### Adjusting biaxial strain in the (010) plane to reach a chosen minimum direct gap in GaAlP2 (Cm)

The question is at which biaxial strain in the (010) plane the minimum direct gap of GaAlP2 (Cm) comes to 1.64 eV, within 0.01 eV. The runs use PBE+D3 in CP2K 2026.2. The crystal structures were relaxed beforehand with PBE, a different method. The available settings are 0, +1, +2 and +3 %. No other setting can be run.

Run 1 is at +2 %. It gives 1.57 eV.

The result lies below the target. A second run at +3 % is needed to find the direction. It gives 1.46 eV.

A linear estimate from the last two runs gives about +1.4 %. The run is made at +1 %, the nearest setting. Result: 1.64 eV.

This matches 1.64 eV within the tolerance. The search stops after three runs.